Searching crystals that contain copper for a given density

A crystal is sought among 12 crystals that contain copper whose density lies within 0.100 g/cm³ of 16.440 g/cm³. The candidates are calculated in turn with r2SCAN+D3(BJ), run in the unnamed code.

The following table gives the known mean atomic mass of every candidate.

```json
[
  {"candidate": "GaCuTe2 (I-42d)", "mean atomic mass (u)": 97},
  {"candidate": "CuBC4N4 (P-43m)", "mean atomic mass (u)": 18},
  {"candidate": "Ga2CuAgTe2Se2 (C2)", "mean atomic mass (u)": 91},
  {"candidate": "CuIr (R-3m)", "mean atomic mass (u)": 128},
  {"candidate": "CuBS2 (I-42d)", "mean atomic mass (u)": 35},
  {"candidate": "Cu2ZnSnSe4 (I-4)", "mean atomic mass (u)": 78},
  {"candidate": "ScAlCuAgS4 (I-4)", "mean atomic mass (u)": 46},
  {"candidate": "In2Cu2Se3S (C2)", "mean atomic mass (u)": 78},
  {"candidate": "ZnCu2SiS4 (Pmn2_1)", "mean atomic mass (u)": 44},
  {"candidate": "BeCu2GeSe4 (I-4)", "mean atomic mass (u)": 66},
  {"candidate": "TiCu (P4/nmm)", "mean atomic mass (u)": 56},
  {"candidate": "CuTe (Pmmn)", "mean atomic mass (u)": 96}
]
```

Among crystals that contain copper, earlier results show a common trend: the higher the mean atomic mass, the higher the density, in most cases. This trend directs the search. We start with Ga2CuAgTe2Se2, which gives 5.868 g/cm³. The result is below the target. The next candidate should have a higher mean atomic mass, and CuIr (mean atomic mass 128 u) gives 16.455 g/cm³. The search ends here after two runs: this crystal meets the target.